This search asks at which biaxial strain in the (10-10) plane the strain normal to the plane of CdTe (wurtzite) reaches 1.8 %, within 0.2 %. MACE-MPA-0+D3(BJ) calculations in MACE answer it. A run is possible at -1.6, -0.8, +0.8 and +1.6 %, and at no setting in between or beyond.

At +1.6 %, the first calculation yields -1.8 %. So far the result is too low. Because a crystal that is stretched in a plane usually gets thinner across it, the next run uses -0.8 % and obtains 0.9 %. A straight line through the two latest runs hits the target at roughly -1.60 %. At -1.6 %, the nearest available setting, the result is 1.9 %. That matches the target of 1.8 % within the tolerance, and the search ends after three runs.